Which strain along [0001] under uniaxial stress gives Zn8TeSe7 (R3m) a transverse strain of -0.259 %, within 0.030 %? Calculations with PET-OMat-S, carried out in UPET, settle this. No settings other than -1.5, -0.75, +0.75 and +1.5 % can be run.

A first run at +0.75 % gives -0.168 %.

Because a crystal that is stretched in one direction usually shrinks across it, the search can respond to a value that is too high in a definite way. It continues with +1.5 %. That run gives -0.326 %.

The settings +0.75 % and +1.5 % are neighbours, and their results enclose the target of -0.259 %. Both fall outside the tolerance. Of the two, +1.5 % is closer, with -0.326 %. The target would be reached at about +1.18 % on a straight line between them.